Here we search for the share of S replaced by Te that gives Zn4SeS3 (Amm2) a maximum zone-centre vibration frequency of 431.9 cm⁻¹, within 6.0 cm⁻¹, using Stillinger-Weber in LAMMPS 22 Jul 2025. Only the settings 0, 33.3, 66.7 and 100 % are available for runs.

The first run, at 0 %, gives 455.8 cm⁻¹. The first result, taken at an end of the range, was too high. That leaves settings on one side only, so we go on with 33.3 %, which yields 430.8 cm⁻¹. The result is within the tolerance, so no more runs are needed. The search took two runs.